The question is what share of As replaced by P brings the volume per atom of Hg2GeSnAs4 (I-4) to 25.85 Å³, give or take 0.20 Å³. It is settled by PBEsol calculations in VASP. The choice is restricted to 0, 25, 50, 75 and 100 %.

At 0 %, the first calculation gives 26.69 Å³. The first run used the setting at one end of the range, and its value was too high. Only settings on one side remain, so 50 % is next. It gives 25.08 Å³. Drawing a straight line through the last two results puts the target near 26 %. At 25 %, the nearest available, the value is 25.86 Å³. That is within the tolerance, so the search ends here.